Selecting among crystals that contain nickel by maximum zone-centre phonon frequency without LO shift

A maximum zone-centre phonon frequency without LO shift of 323 cm⁻¹, to within 7 cm⁻¹, is sought among 10 crystals that contain nickel. Each candidate in turn is calculated with SevenNet-0 in SevenNet 0.13.0. Values of the mean nearest-neighbour distance for all candidates, obtained in earlier calculations, are collected in the table below.

| candidate | mean nearest-neighbour distance (Å) |
|---|---|
| Al3NiCu (P3m1) | 2.44 |
| NiPtSiGe (Pmn2_1) | 2.39 |
| FeCoNi2 (Pmmm) | 2.45 |
| Mn3Al6NiCu2 (P2/m) | 2.55 |
| Fe2CoNi (Pmm2) | 2.51 |
| In2Co2NiAu (P3m1) | 2.60 |
| Co4NiGe (P-6m2) | 2.33 |
| NiAuSn8 (C222) | 2.75 |
| Hf2FeNiO6 (R3) | 2.05 |
| NiCuIr2 (P-6m2) | 2.55 |

In earlier results for crystals that contain nickel, a lower maximum zone-centre phonon frequency without LO shift was mostly found where the mean nearest-neighbour distance was larger. This relation, limited to crystals that contain nickel, is used to select candidates. First, NiCuIr2 is calculated, giving a maximum zone-centre phonon frequency without LO shift of 225 cm⁻¹. Too low, so the search moves to a smaller mean nearest-neighbour distance. Al3NiCu, at 2.44 Å, yields 326 cm⁻¹. This is the crystal sought, as its value is close enough to 323 cm⁻¹.